## Isotopically pure lattice thermal conductivity at 300 K of AlInP2 (P-4m2) as a function of strain along [100] under uniaxial stress

Target for AlInP2 (P-4m2): isotopically pure lattice thermal conductivity at 300 K of 34.17 W/(m K), tolerance 0.07 W/(m K). The setting varied is strain along [100] under uniaxial stress. Calculations use PBEsol in VASP. The available settings are -3.6, -2.4, -1.2 and 0 %, and no others can be run.

Starting at 0 %: 34.70 W/(m K). Starting at an end of the range gave a value that was too high. That leaves settings on one side only. The next run uses −2.4 % and gives 33.88 W/(m K). The last two runs put the target at about −1.6 % on a straight line. The closest setting, −1.2 %, gives 34.17 W/(m K). This result is close enough to 34.17 W/(m K), and the search ends.

All runs described above are listed below in the order they were made.

```
strain (%)  lattice thermal conductivity at 300 K, single isotopes (W/(m K))
0                                                                      34.70
−2.4                                                                   33.88
−1.2                                                                   34.17
```